At which number of layers does the band gap of AlCl3 (C2/m) equal 7.59 eV, within 0.02 eV? PBE0@PBE calculations in GPAW 26.7.0 are used to answer this. The geometries were taken from earlier relaxations with PBE+D3(BJ). Runs are available at 1, 2, 3 and 5 layers and at no intermediate or further settings.

A first run at 3 layers results in 7.48 eV. The value is below the target, and the direction of change is not yet known, so a second run is done at 1 layer, giving 7.78 eV. Since the target is between the values at 1 layer and 3 layers, 2 layers is chosen next. The result is 7.58 eV. At 2 layers, the result of 7.58 eV meets the target of 7.59 eV. In total three runs were needed.

For reference, the runs described above are collected in the table below in the order in which they were made.

\begin{tabular}{lr}
\hline
layers & band gap (eV) \\
\hline
3 & 7.48 \\
1 & 7.78 \\
2 & 7.58 \\
\hline
\end{tabular}